At which biaxial strain in the (001) plane does the mean nearest-neighbour distance of Ba3Zr2S7 (I4/mmm) reach 2.699 Å, within 0.001 Å? Calculations with PBE in the unnamed plane-wave code answer this. Calculations can be done at -2.4, -1.6, -0.8 and 0 % and at no other setting.

The first value, obtained at 0 %, is 2.704 Å. It is known that stretching a crystal usually moves its atoms apart. With the current value too high, the search continues at -1.6 %, which yields 2.688 Å. A straight line through the last two runs reaches the target at about -0.50 %. The nearest setting available is -0.8 %, which gives 2.697 Å. The results for the adjacent settings -0.8 % and 0 % enclose 2.699 Å, yet each lies outside the tolerance. The closest result belongs to -0.8 % and amounts to 2.697 Å. Joining the two results by a straight line gives an estimate of about -0.57 % for the target.